**Choosing the pressure at which Ir (fcc) attains a required lattice parameter a**

This section looks for the pressure at which the lattice parameter a of Ir (fcc) comes to 3.845 Å (to within 0.002 Å). The calculations use MACE-MPA-0 in MACE. The choice of settings is limited to 0, 4, 8 and 12 GPa, and no further values can be calculated.

Starting at 0 GPa, we obtain 3.857 Å. As things stand the result is too high. We know that pressure usually shortens the lattice parameters, and this points towards 8 GPa. That setting gives 3.835 Å. Drawing a straight line through the last two results, we expect the target at about 4.4 GPa. The nearest setting we can use is 4 GPa. It gives 3.846 Å. That meets the target: at 4 GPa the result is 3.846 Å, found after three runs.